### A crystal with a set density of states near the Fermi level, chosen from films that contain rhodium

The task is to find, among 14 films that contain rhodium, a crystal whose density of states near the Fermi level lies within 0.050 states/eV per atom of 1.358 states/eV per atom. Candidates are calculated one after the other with PBE in VASP. Values of the mean nearest-neighbour distance for all candidates come from earlier calculations and are shown here.

\begin{tabular}{lrrr}
\hline
candidate & crystal structure & film & mean nearest-neighbour distance (Å) \\
\hline
Rh3IrSi4(010) & – & 9 Å, Ir at the surface & 2.38 \\
RhGe(001) & – & 10 Å, Ge at the surface & 2.47 \\
FeRh(110) & CsCl type & 12.8 Å & 2.57 \\
AuPtRh(0001) & – & 14 Å, Au at the surface & 2.75 \\
RhRu3(010) & Pmmn & 8.6 Å & 2.60 \\
AlAgRhRu(110) & F-43m & 6.6 Å & 2.58 \\
Al4CoRh(11-20) & R-3m & 4.1 Å & 2.37 \\
FeRh2Sb(100) & I4/mmm & 4.0 Å & 2.60 \\
Rh3Ge2As(001) & – & 10 Å, As at the surface & 2.48 \\
PtRhO4(010) & Cmmm & 9.7 Å & 1.98 \\
RhO2(001) & rutile & 9.3 Å & 1.92 \\
Pd2Rh(100) & C2/m & 20.2 Å & 2.71 \\
RhRe(110) & P4/mmm & 3.8 Å & 2.49 \\
Al3NiRhIr(110) & P4mm & 8.4 Å & 2.52 \\
\hline
\end{tabular}

Earlier results for films that contain rhodium show that those with a larger mean nearest-neighbour distance mostly have a higher density of states near the Fermi level. This guides the choice of the next candidate. Starting with RhO2(001), the calculation gives 0.745 states/eV per atom. This is below the target, and Rh3IrSi4(010) is chosen next for its larger mean nearest-neighbour distance of 2.38 Å. It yields 0.293 states/eV per atom. The result for Rh3IrSi4(010) moved away from the target, against the rule of thumb, so the mean nearest-neighbour distance is not all that counts. The search continues. With the value too low, a candidate with a larger mean nearest-neighbour distance follows. Pd2Rh(100), whose mean nearest-neighbour distance is 2.71 Å, gives 2.224 states/eV per atom. A straight line through the last two results puts the target at a mean nearest-neighbour distance of about 2.56 Å. Of the candidates left, FeRh(110) comes nearest (2.57 Å), and it gives 0.918 states/eV per atom. With the value too low, a candidate with a larger mean nearest-neighbour distance follows. RhRu3(010), whose mean nearest-neighbour distance is 2.60 Å, gives 1.334 states/eV per atom. This matches the target of 1.358 states/eV per atom, so the search stops with this crystal.